# The mean nearest-neighbour distance of ZnAlCd (P4mm) as the strain along [110] under uniaxial stress is varied

At which strain along [110] under uniaxial stress does the mean nearest-neighbour distance of ZnAlCd (P4mm) come to 2.6718 Å, within 0.0008 Å? We answered this with PBEsol calculations in VASP 6.6.1. Only -3, -2, -1 and 0 % are available as settings for the runs.

A first calculation at 0 % yields 2.6791 Å. The current result is too high. Because stretching a crystal usually moves its atoms apart, the search moved to −2 %, which gave 2.6721 Å. This is within the tolerance, and the search ends.